Which biaxial strain in the (0001) plane gives AlIn2AsP2 (P3m1) the band gap we want?

I want the band gap of AlIn2AsP2 (P3m1) to come to 0.38 eV, within 0.02 eV, and I search for the biaxial strain in the (0001) plane that achieves this with LDA calculations in SIESTA 5.4.2. For the structures themselves I relied on a prior relaxation with PBE. Runs are available at -3, -1.5, 0, +1.5 and +3 % and at no other setting.

I begin with 0 %, which yields 0.74 eV.

The value is above the target. With a single run I cannot tell the direction, so I try +3 % next and get 0.38 eV. That is within the tolerance, which ends the search.